## Setting the uniaxial stress of Ti3CoPd2Ge3 (Amm2) by varying the strain along [001] under uniaxial stress

Which strain along [001] under uniaxial stress gives Ti3CoPd2Ge3 (Amm2) a uniaxial stress of 1.43 GPa, allowing 0.30 GPa? The answer comes from calculations with PBE, run in the unnamed code. Runs can only be done at -2, -1, +1 and +2 %. Nothing in between is available.

The first run, at +2 %, gives 2.59 GPa. We know that more stretching needs more tensile stress. With the value so far too high, the next setting to try is +1 %. It gives 1.37 GPa. The target of 1.43 GPa is met within the tolerance, and the search finishes after two runs. For exactly 1.43 GPa, interpolation between the runs suggests about +1.05 %.